# Locating a crystal with a specified density among crystals that contain selenium

Target: a density of 5.1 g/cm³, within 0.1 g/cm³, among 14 crystals that contain selenium. Candidates are calculated sequentially with SevenNet-0 in SevenNet. Each candidate's mean atomic mass has already been determined and is shown in the following table.

```
candidate	structure	mean atomic mass (u)
Nb2Se5	I4/mmm	82.95
Ge4Te3Se	Pm-3m	94.04
Bi2Sb2Te3Se3	Pm	128.12
Cs2Se	Fdd2	114.93
InCuSe2	P6_3/mmc	84.08
Na3Y3Se2S4	P-1	51.82
CuPb3Te2Se2	Pm	137.29
V4AlSe8	F-43m	66.35
Cd4Hg4SeS7	Pm	97.21
InAgSeS	I2_12_12_1	83.43
Zr3HfSe8	P-42m	90.33
Zn5CdSe3S3	Cm	64.37
Sn2Pb4TeSeS4	Amm2	116.75
KLiNb2Se4	P-3m1	68.47
```

The search draws on a trend seen in earlier results for crystals that contain selenium, where a higher mean atomic mass mostly comes with a higher density.

We begin with Nb2Se5, which gives 3.4 g/cm³.

Since the value is too low, Sn2Pb4TeSeS4 is tried next because of its higher mean atomic mass of 116.75 u. Its result is 6.6 g/cm³.

A linear estimate from the last two results suggests a mean atomic mass of roughly 100.91 u. The nearest remaining candidate is Cd4Hg4SeS7, at 97.21 u, which yields 5.9 g/cm³.

Since the value is too high, InAgSeS is tried next because of its lower mean atomic mass of 83.43 u. Its result is 5.1 g/cm³.

That matches the target within the tolerance, and the search stops.